How to tune the volume per atom of BaGe3SnO9 (P-6c2) through the biaxial strain in the (10-10) plane

Here we search for the biaxial strain in the (10-10) plane that gives BaGe3SnO9 (P-6c2) a volume per atom of 16.735 Å³, to within 0.040 Å³. The calculations are done with rigid-ion Morse, using LAMMPS. The settings available to us are limited to 0, +1.2, +2.4 and +3.6 %, so the search has to stay within these values.

The search starts at +2.4 %, where the result is 16.514 Å³. At this point the result is too low. Here a basic fact helps us: stretching a crystal usually gives it more volume. Following it, we choose +3.6 % for the next run and obtain 16.762 Å³.

We have reached 16.735 Å³ within the tolerance, and the search ends here. Interpolating between our results, we find that the value would be exactly 16.735 Å³ at about +3.47 %.